**The effective hole mass of crystals that contain scandium and the search for a target value**

Which of 12 crystals that contain scandium has an effective hole mass of 2.510 mₑ, within 0.030 mₑ? To answer this, we run r2SCAN calculations in the unnamed plane-wave code, one candidate at a time.

The table below lists the minimum direct gap for each candidate, taken from earlier calculations.

```
candidate	structure	minimum direct gap (eV)
Sc2TeS2	Immm	1.55
LaSc3InN5	Imm2	0.51
SrSc2TiO6	P4/mmm	0.41
ScAlInN3	P3m1	2.19
KScTi2O6	Fm-3m	1.52
YSc2Ga2N5	R3m	1.82
Sc4InN5	C2/m	1.67
ScAlSi2O7	C2	5.26
ScGa2BN4	P3m1	2.92
ScInO3	R-3c	2.56
YSc4GaN6	C2	1.68
Sc4AlN5	I4/mmm	0.46
```

To choose the next candidate, I rely on earlier results for crystals that contain scandium: those with a larger minimum direct gap mostly have a larger effective hole mass.

We start with ScGa2BN4, whose effective hole mass comes out at 0.802 mₑ.

This is below the target, so we pick a crystal with a larger minimum direct gap next: ScAlSi2O7, with a minimum direct gap of 5.26 eV. It gives 2.503 mₑ.

The search stops here, after two runs, because this crystal meets the target closely enough.